The goal is a band gap of 3.001 eV, within 0.100 eV, among 13 crystals that contain aluminium. Each candidate is calculated in turn, using PBE+D4 in VASP. Geometries were relaxed with PBE before the runs reported here. The candidates and their known mean atomic masses are as follows.

```
candidate    structure  mean atomic mass (u)
AlBSb2             R3m                 70.33
AlInO3             R32                 37.96
AlAgTe2           R-3m                 97.51
Al2InN3         Cmc2_1                 35.13
Al4SiC2           R-3m                 22.86
Al2GaN3         P6_3mc                 27.62
Al2O3             C2/m                 20.39
AlBAs2             R3m                 46.91
AlAs       zinc blende                 50.95
AlInO3              R3                 37.96
AlGaIn2O6        P-6m2                 42.23
AlAu              R-3m                111.98
AlSbO4          P3_121                 35.46
```

Among crystals that contain aluminium, a higher mean atomic mass has mostly gone with a smaller band gap in earlier results, and the search uses this as a guide.

For AlGaIn2O6, the first candidate, the result is 1.657 eV.

Too low. Moving to a lower mean atomic mass, we try Al2O3 (20.39 u) and get 4.503 eV.

A straight line through the last two results puts the target at a mean atomic mass of about 31.92 u. Of the candidates left, Al2InN3 comes nearest with 35.13 u, and it gives 2.161 eV.

The linear estimate from the last two results is a mean atomic mass of about 29.84 u. Al2GaN3, with 27.62 u, is nearest among those left and gives 3.019 eV.

The search is therefore over: this crystal meets 3.001 eV.